At which biaxial strain in the (0001) plane does the band gap of AlGaCu2O4 (P-3m1) reach 1.155 eV, within 0.007 eV? We answer this with PBE calculations in VASP 6.6.1. Runs are only possible at the following settings: 0, +1, +2 and +3 %.

At 0 %, the starting point, the result is 1.201 eV. With the first run already at an end of the range and its value too high, there was just one direction left to go. Moving that way to +2 % gave 1.111 eV. From a linear estimate based on the last two runs, the target lies at about +1.0 %. Running at +1 %, the nearest available setting, yields 1.158 eV. Since this lies within the tolerance, no further runs are needed.